To find the crystal among 10 crystals of three elements whose band gap is 0.865 eV, within 0.100 eV, the candidates were calculated one by one with VASP 6.6.1 at the optB86b-vdW+U level. All calculations were done on structures that had previously been relaxed with PBEsol.

For each candidate, the mean atomic mass is already known, as shown in the table below.

| candidate | mean atomic mass (u) |
|---|---|
| TiNbO4 (Cmmm) | 34.1 |
| BaSnO3 (cubic perovskite) | 60.8 |
| Zn5SeS4 (I-4m2) | 53.4 |
| Hg5SeS4 (I-4m2) | 121.0 |
| BaTiO3 (Amm2) | 46.6 |
| ZnCr2O4 (spinel) | 33.3 |
| TaNbO5 (P2_1/m) | 50.6 |
| Cd5SeS4 (I-4m2) | 76.9 |
| MnAl2O4 (spinel) | 24.7 |
| Zr2HfO6 (P-3m1) | 50.8 |

Earlier results for crystals of three elements show that those with a higher mean atomic mass mostly have a smaller band gap, and this trend was used to guide the choice of candidates.

I started with Hg5SeS4, and its band gap comes out as 0.000 eV. The result is too low, which points to a lower mean atomic mass. The next candidate is therefore Cd5SeS4, with a mean atomic mass of 76.9 u, and it gives 0.871 eV. As this falls within the allowed deviation from 0.865 eV, this crystal is the one that was sought, and the search stopped here.